Which biaxial strain in the (001) plane gives Ni3PtSiGe3 (Pm) an in-plane stress of -3.79 GPa? A deviation of up to 0.40 GPa is accepted. The in-plane stress is calculated with PBE in SIESTA 5.4.2. The available settings are -1.6, -0.8, +0.8 and +1.6 %. No others can be computed.

The first run, at +0.8 %, gives 1.76 GPa. So far the result is too high. We know that more stretching needs more tensile stress. That points to -1.6 %, which gives -3.82 GPa. That is within the tolerance, so no further run is needed. Total: two runs.